At which biaxial strain in the (0001) plane does the band gap of Li2TaNbO6 (R-3) come to 2.829 eV, within 0.004 eV? Calculations with PBEsol in VASP 6.6.1 answer the question. The data set contains runs at 0, +0.8, +1.6 and +2.4 % only.

At +2.4 %, the first calculation yields 2.747 eV.

The search opens at the extreme setting, and the result falls short of the target. Settings on one side are all that is left, and the next run, at +1.6 %, yields 2.778 eV.

Drawing a straight line through the last two results, we expect the target at about +0.28 %. The run at 0 %, the nearest option, yields 2.830 eV.

The result is close enough to the target, and no further run is needed.

The table below gives each run in the sequence in which it took place.

```
strain (%)	band gap (eV)
2.4	2.747
1.6	2.778
0	2.830
```